The task is to find a crystal among 9 crystals that contain zinc whose density is 4.728 g/cm³. A deviation of 0.070 g/cm³ is allowed. We calculate one candidate after another with PBE in GPAW. The mean atomic mass is already known for each candidate. The table lists it.

```json
[
  {"candidate": "ZnTe", "structure": "zinc blende", "mean atomic mass (u)": 96.5},
  {"candidate": "MnZnAl9W", "structure": "P-6m2", "mean atomic mass (u)": 45.6},
  {"candidate": "Ca3ZnO4", "structure": "P-43m", "mean atomic mass (u)": 31.2},
  {"candidate": "ZnAl", "structure": "R-3m", "mean atomic mass (u)": 46.2},
  {"candidate": "Zn5Te4Se", "structure": "C2/m", "mean atomic mass (u)": 91.6},
  {"candidate": "BaZnPF", "structure": "P4/nmm", "mean atomic mass (u)": 63.2},
  {"candidate": "ZnSnAs2", "structure": "R3m", "mean atomic mass (u)": 83.5},
  {"candidate": "Ta2Zn2O7", "structure": "Fd-3m", "mean atomic mass (u)": 55.0},
  {"candidate": "Zn6Se5S", "structure": "Cm", "mean atomic mass (u)": 68.3}
]
```

Among crystals that contain zinc, a higher mean atomic mass mostly goes with a higher density. This is known from earlier results. It guides the choice of candidates. We begin with ZnAl, which gives 4.840 g/cm³. Too high. We move to a lower mean atomic mass and choose MnZnAl9W (45.6 u). The result is 4.695 g/cm³. The value agrees with 4.728 g/cm³ within the tolerance. So this crystal is the one we wanted.